# Tuning the work function of NbSn3S8 (single layer) by biaxial strain in its plane

This search aimed to find the biaxial strain in its plane that brings the work function of NbSn3S8 (single layer) to 5.96 eV, within 0.01 eV. All runs used PBE in GPAW 26.7.0. The possible settings were -1, -0.5, 0, +0.5 and +1 %, and runs were restricted to these.

The search began at -0.5 %. The result was 5.87 eV. Because the value was too low and one run gave no direction, we made a second run at +0.5 %. It came out at 5.93 eV. From a linear estimate through the last two runs, the target lay at about +1.00 %. We ran the nearest available setting, +1 %, and got 5.96 eV. The value was within the tolerance, so we stopped after three runs.